The goal is to find the share of Hg replaced by Zn that brings the mean nearest-neighbour distance of Hg3SeS2 (Cm) to 2.3436 Å, with a tolerance of 0.0040 Å. Each run is a PET-OMAD-S calculation in UPET 0.3.1. The available runs cover 0, 33.3, 50, 83.3 and 100 %, and no other settings.

The calculation at 33.3 % comes out at 2.4136 Å.

This value is above the target. With only one point, the direction is not yet clear, so we try 0 % next and get 2.5571 Å.

The linear estimate from the last two runs is about 50 %. Of the available settings, 50 % is nearest. It gives 2.3941 Å.

We are closer now, but still short of the target. Going further to 83.3 % gives 2.3556 Å.

From a straight line through the last two points, the target should lie near 94 %. The closest setting we can use is 100 %, and there the result is 2.3359 Å.

The target of 2.3436 Å sits between the results for 83.3 % and 100 %, but no setting lies between these two, and neither result is within the tolerance. The closest is 100 %, with 2.3359 Å. A straight line through both results hits the target at about 93 %.